Among 10 crystals that contain vanadium, we want one with a formation energy of -0.28 eV/atom, give or take 0.03 eV/atom. The calculations use rev-vdW-DF2 in VASP and treat one candidate per run.

Earlier calculations give the mean nearest-neighbour distance of each candidate, listed in the table below.

| candidate | mean nearest-neighbour distance (Å) |
|---|---|
| VCrTe2Se2 (P-6m2) | 2.5702 |
| V2SbTe2 (P6_3/mmc) | 2.7007 |
| VTe2 (P6_3mc) | 2.6950 |
| VReS4 (P-6m2) | 2.3731 |
| TiV2S6 (P-31m) | 2.3623 |
| VSbS4 (P2/m) | 2.4088 |
| HfVTe4 (P2/m) | 2.7715 |
| V2InN (P6_3/mmc) | 2.2302 |
| VReMo2S8 (Imm2) | 2.3803 |
| VReSe4 (P-6m2) | 2.5077 |

Earlier results for crystals that contain vanadium show that those with a larger mean nearest-neighbour distance mostly have a higher formation energy. This guides which candidate to try next.

The first candidate is VReS4, and its formation energy comes out as -0.74 eV/atom. The result is below the target. We move to a crystal with a larger mean nearest-neighbour distance, VTe2 at 2.6950 Å, and obtain -0.30 eV/atom. Its result is within the tolerance, so the search stops here with this crystal as the answer.